The target is a band gap of 1.8 eV for Ge3Sn (P3m1), with a tolerance of 0.1 eV. We vary the thickness of a hydrogen-capped film with (11-20) faces and calculate each setting with LDA in GPAW. Before these calculations, the structures were relaxed with a different method, PBEsol. We can run the calculation at 4.2, 6.2, 8.3 and 10.4 Å, and at no other setting.

The search begins at 10.4 Å, with a result of 0.7 eV. Since the first run, at the very edge of the range, fell short of the target, the search could only move one way. The run at 8.3 Å followed and returned 1.1 eV. The last step went the right way but not far enough, so we go on to 6.2 Å. It gives 1.7 eV. With this result inside the tolerance, the search is complete. It took three runs in total.